This study searches 9 yttrium-doped crystals that contain oxygen for a change in volume per atom of 1.9 % within 0.1 %. Each candidate is evaluated in turn with PBE as implemented in Quantum ESPRESSO.

The table below gives the distance to the site's neighbours of each candidate, taken from previous calculations.

```
candidate  crystal structure                                                              defect  mean distance to neighbours (Å)
Sr3Ti2O7              I4/mmm                                           Y-doped, cell of 24 atoms                           2.7300
ZrTiO4                 I-4m2                                           Y-doped, cell of 30 atoms                           2.2294
HfZn2O4               spinel                                           Y-doped, cell of 28 atoms                           2.1357
KSrCO3F                 Amm2  Y-doped, +2% biaxial strain in the (11-20) plane, cell of 28 atoms                           2.4342
SrTiO3                P4/mmm    Y-doped, +1% biaxial strain in the (001) plane, cell of 30 atoms                           2.7298
ZrO2                P4_2/nmc                                           Y-doped, cell of 24 atoms                           2.2809
Zr3HfO8                P-42m                                           Y-doped, cell of 24 atoms                           2.2705
Ca2WMoO8                 I-4                                           Y-doped, cell of 24 atoms                           2.3954
ZrHfO4                  P2_1                                           Y-doped, cell of 24 atoms                           2.2886
```

Previous results for yttrium-doped crystals that contain oxygen reveal an inverse correlation: those with a larger distance to the site's neighbours mostly exhibit a smaller change in volume per atom. This informs the order of evaluation.

We begin with Y-doped ZrTiO4, for which the change in volume per atom is 2.1 %.

The result is above the target, so Y-doped Zr3HfO8, with a larger distance to the site's neighbours of 2.2705 Å, is calculated next and gives 1.9 %.

The target is reproduced within the tolerance, and this crystal is accordingly selected.